# Which of the crystals that contain tin has the required minimum direct gap?

Here we search 12 crystals that contain tin for a minimum direct gap of 3.272 eV, allowing 0.100 eV either way. Every calculation is a PBE+D3(BJ) run in Quantum ESPRESSO 7.5, made for one candidate before moving on. The following table lists the mean nearest-neighbour distance of the candidates, as found in earlier calculations.

| candidate | structure | mean nearest-neighbour distance (Å) |
|---|---|---|
| Mg4SiSnO8 | F-43m | 1.88 |
| SiSnC2 | I-42d | 1.97 |
| SnF4 | P2/c | 1.98 |
| SnSeS | P2_1/m | 2.63 |
| GeSn3S8 | P2/m | 2.51 |
| CdSn5O6 | Cm | 2.20 |
| Ba2SnPbH8 | P4mm | 2.25 |
| ZnSn3O4 | Pmm2 | 2.12 |
| GeSnF8 | C2/m | 1.86 |
| Sn3Se4S2 | R3 | 2.66 |
| SnPbI6 | R3 | 2.95 |
| CaSnF4 | P4/nmm | 2.24 |

In earlier results for crystals that contain tin, those with a larger mean nearest-neighbour distance have mostly had a smaller minimum direct gap, so we choose candidates with this in mind.

The first candidate is SiSnC2, whose minimum direct gap comes out at 1.306 eV. Too low, so a smaller mean nearest-neighbour distance is wanted. We take GeSnF8 (1.86 Å), which yields 3.682 eV. From a linear estimate, a mean nearest-neighbour distance of about 1.88 Å should hit the target. Of the remaining crystals, Mg4SiSnO8 is closest at 1.88 Å, and its result is 3.218 eV. That matches the target of 3.272 eV, so this crystal is the one sought.